Finding the pressure at which Ni4SiGe (P-6m2) reaches a given lattice parameter a

A value of the pressure is looked for at which the lattice parameter a of Ni4SiGe (P-6m2) lies within 0.003 Å of 3.908 Å. The calculations are done in UPET 0.3.1 with PET-OMat-S. The choice of settings is limited, since a run can be set up only at 0, 3, 6, 9 and 12 GPa.

First, the calculation is run at 0 GPa, giving 3.953 Å. A value that is too high has been obtained. As pressure usually shortens the lattice parameters, the next run is made at 6 GPa. This run yields 3.920 Å. A linear estimate from the last two runs puts the target at about 8.2 GPa. Since the nearest setting that can be used is 9 GPa, the next run is made there. It gives 3.906 Å. The target is therefore met within the tolerance, and the search ends here after three runs.